Question: at what biaxial strain in its plane does the mean nearest-neighbour distance of NiIBr (single layer) reach 2.6023 Å, within 0.0020 Å? I answered this with PBEsol calculations in VASP. Only 0, +1, +2 and +4 % can be run, and nothing in between.

I began at 0 % and got 2.5783 Å.
The value so far is too low. Since stretching a crystal usually moves its atoms apart, the next setting to try is +1 %, which gives 2.5896 Å.
A straight-line estimate through the last two runs gives about +2.1 %. Running the nearest setting, +2 %, yields 2.6012 Å.
This is on target: 2.6012 Å at +2 %. Total: three runs.